We seek the biaxial strain in the (001) plane at which MgGa2GeN4 (I-4) has a minimum direct gap of 1.903 eV, to within 0.005 eV. The answer comes from PBEsol calculations run in the unnamed plane-wave code. The accessible settings are limited to -0.75, 0, +0.75 and +1.5 %.

The search begins at 0 %, which yields 1.939 eV. The value so far exceeds the target. To find the direction, a second run is made at −0.75 %, which gives 1.972 eV.

Fitting a straight line through the last two runs suggests about +0.82 %. At +0.75 %, the nearest available setting, the value is 1.904 eV. This result is within the tolerance. No further run is needed.